CsSnBr3 (Pnma): share of Br replaced by Cl required for a target electronic permittivity

Aim: find the share of Br replaced by Cl at which CsSnBr3 (Pnma) has an electronic permittivity of 3.776, within 0.020. Calculations with PBEsol in the unnamed code. The calculations can be done at 0, 16.7, 58.3, 91.7 and 100 % and at no other settings.

At 0 % the first run gives 4.308.

The starting setting was the end of the available range, and its value was too high. The search can move in one direction only. Next: 58.3 %, giving 3.993.

A linear estimate gives about 98.5 %. Run at 100 %, nearest possible: 3.789.

The run at 100 % gives 3.789, which meets the target. Runs made: three runs.